### Adjusting strain along [110] under uniaxial stress to set the volume per atom of SnPbTeSe (P4/mmm)

For SnPbTeSe (P4/mmm), the strain along [110] under uniaxial stress giving a volume per atom of 31.942 Å³, within 0.040 Å³, was sought. The runs used PET-MAD-S 1.6 in UPET 0.3.1. Runs were available for -1, 0, +1 and +2 %, and only for these.

At 0 %, the starting point, the result was 31.409 Å³.

The value so far was too low. Because stretching a crystal usually gives it more volume, the next run used +2 %, which gave 31.923 Å³.

With 31.923 Å³ at +2 %, the target of 31.942 Å³ was met. In total, two runs were made.